We calculate the volume per atom of 12 crystals of three elements one by one with LDA in CP2K until one reaches 11.219 Å³ within 0.600 Å³.

The mean atomic mass of each candidate is already known and appears in the following table.

```json
[
  {"candidate": "Al4P3N", "structure": "P-43m", "mean atomic mass (u)": 26.9},
  {"candidate": "Mo6Si2Ge", "structure": "P-62m", "mean atomic mass (u)": 78.3},
  {"candidate": "GaCuSe2", "structure": "P6_3/mmc", "mean atomic mass (u)": 72.8},
  {"candidate": "GaIn3S4", "structure": "I-42m", "mean atomic mass (u)": 67.8},
  {"candidate": "Cd5Se2S3", "structure": "I-4m2", "mean atomic mass (u)": 81.6},
  {"candidate": "Ga4AsN3", "structure": "P-43m", "mean atomic mass (u)": 49.5},
  {"candidate": "Hg4Te3Se", "structure": "P-43m", "mean atomic mass (u)": 158.0},
  {"candidate": "CaHg2P2", "structure": "I4/mmm", "mean atomic mass (u)": 100.6},
  {"candidate": "SiSnPb", "structure": "C2/m", "mean atomic mass (u)": 118.0},
  {"candidate": "FePbO2", "structure": "P4/mmm", "mean atomic mass (u)": 73.8},
  {"candidate": "Ti5CN4", "structure": "C2/m", "mean atomic mass (u)": 30.7},
  {"candidate": "AlB2Sb3", "structure": "Cmcm", "mean atomic mass (u)": 69.0}
]
```

Earlier results establish a rule that holds for crystals of three elements: the mean atomic mass and the volume per atom mostly rise together. This rule steers the search.

We calculate CaHg2P2 first and obtain 21.311 Å³. Since the result is too high, the next candidate has a lower mean atomic mass. We choose Ti5CN4 (30.7 u) and obtain 9.186 Å³. From a linear estimate through the last two results, the target lies at a mean atomic mass of about 42.4 u. The closest remaining crystal, Ga4AsN3 (49.5 u), gives 13.589 Å³. After three runs, the search ends without a match. The results so far and the rule that guides the search place the wanted crystal at a mean atomic mass between 30.7 u and 49.5 u, yet none of the untried candidates falls in this range. The closest result is that of Ti5CN4, at 9.186 Å³.